## Search among crystals of three elements for a set Young's modulus

Which of 10 crystals of three elements has a Young's modulus of 64 GPa, to within 6 GPa? Each candidate is calculated in turn with optB88-vdW in SIESTA.

Each candidate's volume per atom is already known from earlier work and is given in the table below.

\begin{tabular}{lr}
\hline
candidate & volume per atom (Å³) \\
\hline
LiBiCl4 (C2/m) & 25.02 \\
Rb2Sn2O5 (P4/mmm) & 17.12 \\
Sc4GeTe7 (P-3m1) & 29.93 \\
ZrSnS4 (Imma) & 24.09 \\
AlIO (Pmmn) & 20.00 \\
Mg3Se2S (I-4m2) & 25.80 \\
Mg4Se3S (Pm-3m) & 20.37 \\
Al4PN3 (Cm) & 13.04 \\
GaInSb2 (P-4m2) & 33.50 \\
Y2InN3 (P-3m1) & 14.22 \\
\hline
\end{tabular}

Earlier results for crystals of three elements show that those with a larger volume per atom mostly have a lower Young's modulus, which guides the choice of candidate.

First, Y2InN3 is calculated: 221 GPa. As the result is too high, the search moves to a larger volume per atom, choosing Sc4GeTe7 (29.93 Å³). This gives 61 GPa. This crystal is therefore the one that was looked for, and no further candidates need checking.